The task is to find the pressure that brings the density of ZrHfN2 (P4/mmm) to 10.65 g/cm³, within 0.02 g/cm³. Each run is a calculation with rSCAN in VASP. Runs are possible only at the settings 0, 3, 6 and 9 GPa.

The first run is at 0 GPa. It gives 10.54 g/cm³. We have a value that is too low. It is known that pressure raises the density. That points the search toward 6 GPa. With 6 GPa we obtain 10.76 g/cm³. From the last two points, a straight line predicts the target at roughly 3.0 GPa. We choose 3 GPa, which is closest. The result is 10.65 g/cm³. This is within the tolerance. The search ends here.